# The defect formation energy of point defects in crystals that contain titanium: locating a chosen value

To find which of 13 point defects in crystals that contain titanium reaches a defect formation energy of 2.4 eV within 0.3 eV, calculations with SevenNet-0+D3(BJ) in SevenNet 0.13.0 are made candidate by candidate.

Earlier calculations provide the outward shift of the neighbours for every candidate, as collected in the following table.

```json
[
  {"candidate": "TiSnSe4", "crystal structure": "P3m1", "defect": "Sn vacancy, cell of 23 atoms", "mean outward shift of neighbours (Å)": -0.22},
  {"candidate": "HfTiS4", "crystal structure": "P-3m1", "defect": "Ti-on-Hf antisite, cell of 24 atoms", "mean outward shift of neighbours (Å)": -0.07},
  {"candidate": "TiGeO4", "crystal structure": "I4_1/a", "defect": "O vacancy, cell of 23 atoms", "mean outward shift of neighbours (Å)": -0.08},
  {"candidate": "Mg4HfTiO8", "crystal structure": "P222_1", "defect": "O vacancy (site 2 of 4), cell of 27 atoms", "mean outward shift of neighbours (Å)": 0.07},
  {"candidate": "Ba2HfTiO6", "crystal structure": "Fm-3m", "defect": "Ba vacancy, cell of 29 atoms", "mean outward shift of neighbours (Å)": 0.04},
  {"candidate": "Mg2TiO4", "crystal structure": "spinel", "defect": "Mg vacancy, cell of 27 atoms", "mean outward shift of neighbours (Å)": 0.12},
  {"candidate": "TiS3", "crystal structure": "–", "defect": "S vacancy (3-fold site), sheet, cell of 31 atoms", "mean outward shift of neighbours (Å)": -1.01},
  {"candidate": "TiSiN2O", "crystal structure": "Cc", "defect": "N vacancy (next to 2 Si and 1 Ti), cell of 29 atoms", "mean outward shift of neighbours (Å)": -0.20},
  {"candidate": "KLaTi2O6", "crystal structure": "Amm2", "defect": "Ti vacancy, cell of 29 atoms", "mean outward shift of neighbours (Å)": 0.11},
  {"candidate": "Rb4TiSe4", "crystal structure": "P-43m", "defect": "Rb vacancy, cell of 35 atoms", "mean outward shift of neighbours (Å)": -0.01},
  {"candidate": "Zr3TiO8", "crystal structure": "Immm", "defect": "Ti-on-Zr antisite (site 1 of 2), cell of 36 atoms", "mean outward shift of neighbours (Å)": -0.10},
  {"candidate": "Ti3N2O3", "crystal structure": "Cmcm", "defect": "O vacancy (3-fold site), cell of 47 atoms", "mean outward shift of neighbours (Å)": 0.22},
  {"candidate": "La4Ti3O12", "crystal structure": "R-3", "defect": "Ti-on-La antisite (9-fold site), cell of 38 atoms", "mean outward shift of neighbours (Å)": -0.13}
]
```

For point defects in crystals that contain titanium, earlier results indicate that the defect formation energy is mostly higher where the outward shift of the neighbours is larger. The search uses this as a guide.

To begin with, the Ti-on-Hf antisite in HfTiS4 is calculated and yields 0.8 eV. Since the result is too low, the next candidate has a larger outward shift of the neighbours. This is the O vacancy in Mg4HfTiO8, at 0.07 Å, and it gives 7.1 eV. Taking a straight line through the last two results, an outward shift of the neighbours of about -0.03 Å should meet the target. This makes the Rb vacancy in Rb4TiSe4, at -0.01 Å, the next choice, and it gives 2.3 eV. Since this is within the tolerance of the target value, this crystal is the one that was looked for, found after three runs.